### Biaxial strain in the (111) plane as a control on the density of CuI (zinc blende)

Using GFN1-xTB in tblite, we look for the biaxial strain in the (111) plane that brings the density of CuI (zinc blende) to 5.214 g/cm³, allowing a tolerance of 0.010 g/cm³. No settings other than -2, -1, 0, +1 and +2 % were considered in the runs.

A first calculation at 0 % gives a value of 5.327 g/cm³. The current value is too high, and the physics offers a clear guide here: stretching a crystal usually lowers its density. Following this, the search turns to +1 %, where the value is 5.268 g/cm³.

From a linear estimate based on the last two runs, the target should lie near +1.9 %. A run at the nearest available setting, +2 %, gives 5.208 g/cm³. With the result now inside the tolerance, the search ends. It required three runs in all.